**Searching among crystals that contain sulfur for a target shear modulus**

Using MACE 0.3.16 with MACE-MPA-0, we calculate the shear modulus of one candidate at a time until one of the 13 crystals that contain sulfur comes within 0.7 GPa of 25.4 GPa.

For each candidate, the formation energy is known from previous calculations. We list these values first.

| candidate | formation energy (eV/atom) |
|---|---|
| Mg2Zn2SiGeS8 (C2/m) | -0.654 |
| Hg2SeS (Cm) | -0.171 |
| Zn5CdSe3S3 (P3m1) | -0.726 |
| Cd6SeS5 (Cm) | -0.645 |
| Hf2TeS3 (Ima2) | -1.380 |
| Li4CS6O (P31m) | -0.471 |
| Mg2ZnCdS4 (Pm) | -1.068 |
| Sc3CuTe2S3 (P-62m) | -1.019 |
| Hg6TeSe3S2 (P3m1) | -0.169 |
| MgHg4S5 (R3m) | -0.385 |
| Zn8SeS6O (F-43m) | -0.841 |
| Zn4Te2SeS (R3m) | -0.581 |
| Li2YScS4 (C2/m) | -1.809 |

Among crystals that contain sulfur, a higher formation energy has mostly gone with a lower shear modulus in earlier results. This tells us where to look first. We begin with Mg2Zn2SiGeS8, which gives 23.6 GPa. To bring the result up, we pick a crystal with a lower formation energy, namely Zn5CdSe3S3 at -0.726 eV/atom. The calculation gives 25.6 GPa. That is within the tolerance, so this crystal is the one we wanted.